The question: which of 12 crystals of space group P4/mmm that contain sulfur has a density of 7.699 g/cm³, within 0.100 g/cm³? The density is calculated with SevenNet-l3i5 in SevenNet 0.13.0, for one candidate at a time.

For each candidate we already have the mean atomic mass:

| candidate | mean atomic mass (u) |
|---|---|
| GaInS2 | 62.2 |
| RbLaZr2S6 | 59.9 |
| Cd4Te2SeS | 102.0 |
| Eu2TeS | 115.9 |
| Cd2TeS | 96.1 |
| CdHg2SnS4 | 95.1 |
| Sn2SeS | 87.1 |
| LaFeSO2 | 51.8 |
| Pb2SeS | 131.4 |
| Ti2SnPbS6 | 61.4 |
| NaSnS2 | 51.5 |
| MgPbSeS | 85.6 |

Among crystals of space group P4/mmm that contain sulfur, a higher mean atomic mass mostly goes with a higher density. We use this to choose the next candidate.

Start with Ti2SnPbS6. The calculated density is 4.699 g/cm³.

That is too low. So we pick a crystal with a higher mean atomic mass: Pb2SeS, whose mean atomic mass is 131.4 u. It gives 7.635 g/cm³.

Pb2SeS gives 7.635 g/cm³, which meets the target of 7.699 g/cm³. That took two runs.